The density of MnCd2Te2Se (Imm2) as a function of biaxial strain in the (001) plane

We look for the biaxial strain in the (001) plane that brings the density of MnCd2Te2Se (Imm2) to 5.599 g/cm³, to within 0.005 g/cm³, calculating with PBEsol in VASP 6.6.1. Only the settings -3, -2, -1 and 0 % were available for the calculations.

Our first run is at 0 %, and it comes out at 5.535 g/cm³. The value so far is too low. Since stretching a crystal usually lowers its density, the next setting should lie on the side that corrects this, so we try -2 %, which gives 5.598 g/cm³. Since the result now agrees with the target within the tolerance, no further runs are needed.